I looked for the strain along [100] under uniaxial stress that brings the volume per atom of Ga2InSb2As (I-4m2) to 27.81 Å³, within 0.01 Å³, using LDA in CP2K 2026.2. The calculations can only be done at -0.5, 0, +0.5 and +1 %. Any answer has to come from that set.

The first setting tried is 0 %, which gives 27.75 Å³. The current value is too low, and stretching a crystal usually gives it more volume. That makes +1 % the sensible next step. It gave 27.88 Å³. Going by a straight line through the previous two points, the target should be near +0.46 %. At +0.5 %, the nearest setting on offer, the result is 27.81 Å³. That's within the tolerance, so the search is done.